# Tuning the volume per atom of HfTi2O6 (C222) by pressure

The aim was to find the pressure at which HfTi2O6 (C222) attained a volume per atom of 21.3 Å³ within 0.1 Å³. Calculations were performed with PBE in ABINIT 10.8.3. Only the settings 0, 1, 2 and 4 GPa were available for the calculations.

The first run, at 0 GPa, gave 21.6 Å³.

The value obtained so far was too high. Since pressure lowers the volume per atom, the search moved to 1 GPa, which gave 21.3 Å³. This value fell within the tolerance, so the search was concluded after two runs.